## Finding the thickness of a film with (010) faces at which TiSi (Cmmm) reaches a given density of states near the Fermi level

For TiSi (Cmmm), the density of states near the Fermi level depends on the thickness of a film with (010) faces. Using PBE in CP2K 2026.2, we search for the thickness of a film with (010) faces that gives 0.756 states/eV per atom, within 0.005 states/eV per atom. Consider only 6.3, 10.5, 14.6 and 18.8 Å, since runs at any other setting are not possible here.

We begin at 14.6 Å and obtain 0.676 states/eV per atom. Too low. To learn which way to move, a second run follows at 18.8 Å, giving 0.659 states/eV per atom. We reverse direction and calculate at 10.5 Å, obtaining 0.743 states/eV per atom. The change was in the right direction but insufficient. Continuing to 6.3 Å gives 0.756 states/eV per atom. The tolerance is satisfied, and the search is complete.